## Finding a crystal with a target elastic constant C11 among crystals that contain titanium

We search among 11 crystals that contain titanium for a crystal with an elastic constant C11 of 216 GPa, within 9 GPa. We calculate the elastic constant C11 for one candidate at a time with PET-OMat-S in UPET 0.3.1.

Earlier calculations give the following values of formation energy for the candidates.

| candidate | formation energy (eV/atom) |
|---|---|
| TiCo3Rh3Mo (P4mm) | -0.298 |
| TiCuPbH6 (F-43m) | 0.226 |
| TiNiIrRu (P4mm) | -0.195 |
| TiMoSi2 (P-6m2) | -0.374 |
| TiNbCu (P4/nmm) | -0.078 |
| TiGaRu2 (P4/mmm) | -0.578 |
| TiNiRuSi2 (I-4m2) | -0.570 |
| Y3Ti3Al2C2 (P4mm) | -0.366 |
| SrTi2Si2 (P4mm) | -0.180 |
| Ti5Al10Rh (P4mm) | -0.472 |
| TiAl5AgMo (P4/mmm) | -0.236 |

The choice of candidates follows a trend seen in earlier results for crystals that contain titanium. In these, a higher formation energy usually comes with a lower elastic constant C11.

1. The search begins with Y3Ti3Al2C2, which yields 183 GPa.
2. The value falls short of the target. We therefore choose Ti5Al10Rh, whose formation energy is lower at -0.472 eV/atom, and obtain 179 GPa.
3. With Ti5Al10Rh, the value moves the wrong way, which shows that factors besides the formation energy matter. We proceed with further candidates. Since the result is too low, the next candidate has a lower formation energy. TiGaRu2 (-0.578 eV/atom) gives 300 GPa.
4. A straight line through the last two results puts the target at a formation energy of about -0.504 eV/atom. Of the remaining candidates, TiNiRuSi2 comes closest (-0.570 eV/atom) and gives 220 GPa.

This crystal is therefore the one we look for, and the search ends.